Among 15 crystals that contain gold, I searched for an elastic constant C12 of 50 GPa within 4 GPa, running SevenNet-l3i5 in SevenNet for one candidate at a time. The table lists the volume per atom for each candidate, from previous calculations.

\begin{tabular}{lr}
\hline
candidate & volume per atom (Å³) \\
\hline
NiCu2AuSn4 (P3m1) & 19.7 \\
Zn2AgAuPd2 (P-6m2) & 15.9 \\
Cu3AuO2 (R-3m) & 14.0 \\
InCoAu2Sb (P3m1) & 21.2 \\
Cu5AuSn6 (P-3m1) & 20.0 \\
YCu4Au (F-43m) & 15.1 \\
CuAu2Sn3 (R-3c) & 22.4 \\
Cu9AuSn2 (P3m1) & 14.9 \\
Cu7Au (P-6m2) & 12.7 \\
Cu2AuSn (F-43m) & 16.5 \\
Ni2AuSn (Heusler) & 14.9 \\
AlGaAu (half-Heusler) & 19.2 \\
Au2BC2 (I4/mmm) & 14.1 \\
CdAuSn2 (P-6m2) & 25.6 \\
In2AuSb3 (P-3m1) & 28.0 \\
\hline
\end{tabular}

The choice is guided by earlier results for crystals that contain gold, where a larger volume per atom mostly came with a lower elastic constant C12. The calculated elastic constant C12 of Au2BC2, the first candidate, is 152 GPa. The result is too high. CdAuSn2, whose volume per atom is 25.6 Å³ and so larger, gives 53 GPa. That is close enough to 50 GPa to be within the tolerance, so this crystal is the one sought.